### A search of films with (010) faces for a specified ionisation energy

From 10 films with (010) faces, a crystal is to be identified whose ionisation energy is 6.7 eV, within 0.1 eV. The ionisation energy is obtained one candidate at a time from PBEsol calculations in GPAW.

Earlier calculations provide the band gap for every candidate, as shown below.

| candidate | crystal structure | film | band gap (eV) |
|---|---|---|---|
| Mg2SnO4(010) | Pbam | 14.7 Å | 3.03 |
| Ge3Sn2Te3S2(010) | Cm | 4.1 Å | 1.00 |
| AlB2N3(010) | Cc | 4.0 Å | 2.50 |
| ScInCu2O4(010) | C2/m | 6.5 Å | 0.94 |
| AlGa2SbAs2(010) | Imm2 | 8.3 Å | 0.72 |
| Ca2Ge2Te3Se3(010) | Cm | 7.2 Å | 0.52 |
| PtI2(010) | P2_1/c | 12.8 Å | 0.45 |
| Mg2Cd3Te3Se2(010) | Cm | 6.7 Å | 1.84 |
| Cd5Te4Se(010) | R3m | 6.8 Å | 1.47 |
| ZrHfO4(010) | Pc | 15.1 Å | 3.49 |

Since earlier results for films with (010) faces show that a larger band gap mostly accompanies a higher ionisation energy, this relation serves as a guide in choosing among the candidates.

For AlB2N3(010), the first candidate, the calculation gives 5.9 eV. The result lies below the target. The next choice is therefore ZrHfO4(010), whose band gap of 3.49 eV is larger. Its result is 7.1 eV. A straight line through the last two results puts the target at a band gap of about 3.16 eV. Of the crystals left, Mg2SnO4(010) comes nearest, with 3.03 eV. It gives 6.7 eV. This crystal is therefore the one sought, and the search ends.